Search over share of In replaced by Al for a target density of GaIn2Sb2P (I-4m2)

For GaIn2Sb2P (I-4m2), the question was at which share of In replaced by Al its density would equal 4.92 g/cm³, within 0.06 g/cm³. It was answered with PBEsol calculations run in the unnamed code. Runs were possible only at 0, 25, 50, 75 and 100 %.

A first run was made at 100 %, giving 4.28 g/cm³.

Because the first run had already used an extreme setting and its value was too low, the search could only move in one direction. The next run used 75 %, which gave 4.60 g/cm³.

A linear estimate from the last two runs put the target at about 50 %, so the next run was at 50 %, the closest setting available. It gave 4.90 g/cm³.

Since this lay within the tolerance, the search was complete.